### Search over biaxial strain in the (10-10) plane for a prescribed density of PtS2 (CdI2 type)

This search determines the biaxial strain in the (10-10) plane that brings the density of PtS2 (CdI2 type) to 7.690 g/cm³, within 0.020 g/cm³. Calculations use r2SCAN+D3(BJ) and are performed in the unnamed plane-wave code. Runs are available only at the following settings: 0, +1, +2 and +3 %.

First run: setting 0 %, result 7.745 g/cm³. As stretching a crystal usually lowers its density, a value that is too high indicates on which side to continue. The next run uses +2 % and yields 7.514 g/cm³. The target is bracketed by 0 % and +2 %. Run at +1 %, in between: 7.627 g/cm³. No available setting meets the tolerance. The target of 7.690 g/cm³ falls between the results for 0 % and +1 %, which are adjacent settings. Closest result: 7.745 g/cm³, with 0 %. A straight line between the two results gives the target at approximately +0.5 %.

Runs, in chronological order:

| strain (%) | density (g/cm³) |
|---|---|
| 0 | 7.745 |
| 2 | 7.514 |
| 1 | 7.627 |